To find the biaxial strain in the (010) plane at which Si2GeSn3N8 (Pm) has an in-plane stress of -2.2 GPa (within 0.5 GPa), I ran SevenNet-0 calculations in SevenNet. Runs are restricted to the following settings: -1.6, -0.8, +0.8 and +1.6 %.

The first run, at +1.6 %, gives 4.5 GPa. So far the value is too high. The next setting follows from the fact that more stretching needs more tensile stress, which points to +0.8 %. Its result is 2.3 GPa. Linearly, the last two runs point to about -0.84 %. The nearest setting is -0.8 %, and the calculation there gives -2.4 GPa. That is within the tolerance, so the search stops here.